**Tuning the volume per atom of FeCo3Ge (Cmcm) through the pressure**

To find the pressure at which FeCo3Ge (Cmcm) attains a volume per atom of 11.07 Å³, within 0.01 Å³, we performed a series of PBEsol calculations with the unnamed plane-wave code. Since runs are possible only at 0, 2, 4 and 6 GPa, the answer is restricted to these values.

Starting at 2 GPa, we obtain 10.97 Å³. It is known that pressure lowers the volume per atom. As the current result was too low, this pointed to 0 GPa as the next setting, and the run there gave 11.06 Å³. This is close enough to the target of 11.07 Å³ to fall within the tolerance, which ended the search.